Matching a target volume per atom within crystals that contain calcium

Aim: find which of 12 crystals that contain calcium has a volume per atom of 13.998 Å³, within 0.600 Å³. The volume per atom is calculated with LDA in SIESTA, one candidate at a time.

The candidates, with their known mean atomic mass:

\begin{tabular}{lr}
\hline
candidate & mean atomic mass (u) \\
\hline
CaCN2 (P6\_3/mmc) & 20 \\
Ca2MgS3 (P-3m1) & 33 \\
Ca2MgSbN (P4/mmm) & 48 \\
Ca4SeO3 (Pm-3m) & 36 \\
CaSe2 (I4/mmm) & 66 \\
BaCaW2O8 (I-4) & 56 \\
CaMg14Nb (P-6m2) & 30 \\
CaMgC2O6 (R-3) & 18 \\
CaAs2C (R-3m) & 50 \\
CaMg2Sb2 (P-3m1) & 66 \\
CaSn3Te4 (Pm-3m) & 113 \\
CaCuSO (Pmmm) & 38 \\
\hline
\end{tabular}

Earlier results for crystals that contain calcium show a trend. Those with a higher mean atomic mass mostly have a larger volume per atom. This guides the choice of candidates. Run 1 is for CaSn3Te4. It gives 30.903 Å³. This is too high. The next choice is Ca2MgSbN, whose mean atomic mass is lower, at 48 u. It gives 19.657 Å³. The result is too high. Next is a crystal with a lower mean atomic mass: CaMg14Nb, with 30 u. It gives 21.733 Å³. CaMg14Nb moved the value away from the target, against the rule of thumb. The mean atomic mass alone does not decide the result. The search continues. Since the result is above the target, we turn to a crystal with a lower mean atomic mass, namely CaMgC2O6 (18 u). It gives 10.190 Å³. A straight line through the last two results puts the target at a mean atomic mass of about 22 u. Of the candidates left, CaCN2 comes nearest with 20 u, and it gives 13.787 Å³. This crystal is the one sought. The search ends.